Choosing the biaxial strain in the (001) plane to tune the density of CdCu2SiSe4 (I-4)

At which biaxial strain in the (001) plane does the density of CdCu2SiSe4 (I-4) reach 5.553 g/cm³, within 0.006 g/cm³? Calculations with PET-OMAD-S in UPET answer this. We can run at -1.2, 0, +1.2 and +2.4 % and at no other setting.

First result: 5.425 g/cm³, at +2.4 %. Because stretching a crystal usually lowers its density, a result that is too low points to 0 %. That run gives 5.505 g/cm³. From a straight line through the last two runs, the estimate is -1.4 %. The run at -1.2 %, nearest to it, gives 5.550 g/cm³. The target, 5.553 g/cm³, is met within tolerance, and the search ends.